Of 11 crystals that contain tantalum, the aim was to identify one with a density of 14.605 g/cm³, to within 0.300 g/cm³. The density was obtained with PET-OMAD-S in UPET 0.3.1, candidate by candidate.

The table below gives the mean atomic mass of every candidate, which was known beforehand.

```
candidate	structure	mean atomic mass (u)
TaWMoP3	Cm	92.3
ZrTaC2	P-3m1	74.0
ScTaO4	C2/c	48.3
SrTaP2Cl	Ima2	73.2
TiTa3C4	P4/mmm	79.8
TaVAl6	Cmmm	49.2
TaWAs4	Cmmm	110.7
TaWMo2	Heusler	139.2
Ta4N5	I4/m	88.2
Ta3NbC4	P4/mmm	85.5
Ta4Ge3C	Pm	119.2
```

The choice was guided by earlier results for crystals that contain tantalum, in which a higher mean atomic mass mostly went with a higher density.

The first candidate was TaVAl6, whose density came out as 5.428 g/cm³. To bring the value up, the search moved to a higher mean atomic mass: TaWMo2, with 139.2 u, gave 14.558 g/cm³. This crystal therefore matched the target of 14.605 g/cm³, and the search was complete after two runs.